For LiMg2 (P6_3/mmc), the strain along [0001] under uniaxial stress is sought that gives a volume per atom of 21.52 Å³ to within 0.03 Å³. Each setting is evaluated with MEAM in LAMMPS 22 Jul 2025. Calculations are available only at -2, -1, 0, +1 and +2 %, so the question can be answered only for these settings.

The first run, at 0 %, gives 21.67 Å³. Given that stretching a crystal usually gives it more volume, and that the present value is too high, the setting -1 % follows. Its result is 21.52 Å³. In total two runs were needed, as this result falls within the tolerance.